Finding a crystal with a wanted minimum direct gap among crystals that contain germanium

Target: a minimum direct gap of 1.75 eV, within 0.06 eV, among 10 crystals that contain germanium. Candidates are computed one by one using r2SCAN in VASP.

The mean nearest-neighbour distance of each candidate is known from earlier calculations and listed below.

```
candidate         mean nearest-neighbour distance (Å)
Li2GeO3 (Cmc2_1)                                1.803
GeSnO4 (P2_1/c)                                 1.915
Ge3Sn2Se4S (Cm)                                 2.587
Ge5Te4S (Cm)                                    2.703
NaGeI3 (R3m)                                    2.827
GeBi2Te2S2 (Cm)                                 2.626
ZrGeO4 (Pmmn)                                   1.938
Si2GeC (I-42d)                                  2.049
SiGe2 (Imma)                                    2.409
GeSe2 (P4_12_12)                                2.354
```

Earlier results for crystals that contain germanium show that those with a larger mean nearest-neighbour distance mostly have a smaller minimum direct gap, which guides the choice. For Si2GeC, the first candidate, the result is 0.75 eV. Since the value is too low, we pick Li2GeO3 with its smaller mean nearest-neighbour distance (1.803 Å) and obtain 4.56 eV. The last two results, joined by a straight line, suggest a mean nearest-neighbour distance of roughly 1.984 Å. The remaining candidate nearest to it, ZrGeO4 at 1.938 Å, yields 1.71 eV. That matches 1.75 eV within tolerance, and this crystal is the one looked for, found after three runs.